Selecting a crystal from crystals of the Cu3Au type by its maximum zone-centre phonon frequency without LO shift

The question in this part is which of 15 crystals of the Cu3Au type has a maximum zone-centre phonon frequency without LO shift of 361.41 cm⁻¹, within 8.00 cm⁻¹, where the maximum zone-centre phonon frequency without LO shift is calculated for one candidate at a time with r2SCAN in VASP 6.6.1. Since the mean atomic mass is already available for every candidate, it is given in the following table.

| candidate | mean atomic mass (u) |
|---|---|
| LaGe3 | 89.20 |
| Ag3Pt | 129.67 |
| Ti3Cu | 51.79 |
| ScPd3 | 91.05 |
| AgAu3 | 174.69 |
| InIr3 | 172.87 |
| YPt3 | 168.54 |
| Ni3Si | 51.04 |
| GaFe3 | 59.31 |
| HfRh3 | 121.81 |
| Pd3Sn | 109.49 |
| LaHg3 | 185.17 |
| LaPd3 | 114.54 |
| TaMo3 | 117.20 |
| Fe3Si | 48.91 |

Previous results for crystals of the Cu3Au type reveal a tendency for a higher mean atomic mass to accompany a lower maximum zone-centre phonon frequency without LO shift, and the candidates were chosen with this in mind.

I started with LaGe3, and its maximum zone-centre phonon frequency without LO shift comes out as 178.11 cm⁻¹. Because the last result is too low, Fe3Si was taken next, as its mean atomic mass of 48.91 u is lower, and the calculation gives 356.27 cm⁻¹. That is within the tolerance, which identifies this crystal as the one being searched for.